### Strain along [0001] under uniaxial stress needed for the target density of TaS2 (R3m)

Using r2SCAN+D3(BJ) in the unnamed plane-wave code, we search for the strain along [0001] under uniaxial stress at which the density of TaS2 (R3m) equals 7.05 g/cm³ within 0.01 g/cm³. Only the settings -3, -2, -1 and 0 % are available for runs.

We start at 0 % and obtain 6.99 g/cm³. It is known that stretching a crystal usually lowers its density. With the value too low, the next setting is −2 %, and it gives 7.12 g/cm³.

By a straight line through the last two points, the target lies near −0.9 %. At −1 %, the closest available, the result is 7.05 g/cm³. With 7.05 g/cm³ at −1 %, the target is met after three runs.